Which biaxial strain in the (0001) plane gives Sn4Se3S5 (P3m1) a volume per atom of 23.96 Å³, within 0.03 Å³, is the question here, and calculations with PBE+D3(BJ) in VASP 6.6.1 settle it. We restrict the runs to 0, +0.8, +1.6 and +2.4 %, and no intermediate settings are computed.

We begin at +1.6 % and obtain 24.15 Å³. The value so far is too high. Since stretching a crystal usually gives it more volume, the search moves to +0.8 %, which gives 23.94 Å³. This meets the target of 23.96 Å³ within the tolerance, so no further runs are needed. The runs, interpolated, give exactly 23.96 Å³ at about +0.876 %.